The formation energy of crystals of space group Cmmm and the choice of a crystal

The question is which of 11 crystals of space group Cmmm has a formation energy of -0.858 eV/atom, within 0.100 eV/atom. The formation energy is calculated with SevenNet-l3i5 in SevenNet 0.13.0, one candidate at a time. Earlier calculations give the mean nearest-neighbour distance of each candidate, as listed in the table below.

<table>
<tr><th>candidate</th><th>mean nearest-neighbour distance (Å)</th></tr>
<tr><td>YNbO4</td><td>2.051</td></tr>
<tr><td>SnSiO4</td><td>1.849</td></tr>
<tr><td>WMo</td><td>2.747</td></tr>
<tr><td>AlCu2Pt</td><td>2.584</td></tr>
<tr><td>MgHgF4</td><td>2.076</td></tr>
<tr><td>NbW</td><td>2.802</td></tr>
<tr><td>Ba3Nb2SnO9</td><td>2.253</td></tr>
<tr><td>AlFe2B2</td><td>2.012</td></tr>
<tr><td>TiNbO4</td><td>2.002</td></tr>
<tr><td>Y3TaO7</td><td>2.111</td></tr>
<tr><td>Sc3InN4</td><td>2.273</td></tr>
</table>

For crystals of space group Cmmm, earlier results show that a larger mean nearest-neighbour distance mostly goes with a higher formation energy, and this guides the choice.

First, TiNbO4 is calculated, giving -2.715 eV/atom.

Since the result is too low, AlCu2Pt is taken next, with its larger mean nearest-neighbour distance of 2.584 Å. It gives -0.349 eV/atom.

Since the result is too high, Sc3InN4 is taken next, with its smaller mean nearest-neighbour distance of 2.273 Å. It gives -1.372 eV/atom.

The results so far, together with the rule that guided the search, place the mean nearest-neighbour distance of the wanted crystal between 2.273 Å and 2.584 Å, yet no untried candidate falls in that interval. The closest result, -0.349 eV/atom, belongs to AlCu2Pt, and the search ends here after three runs.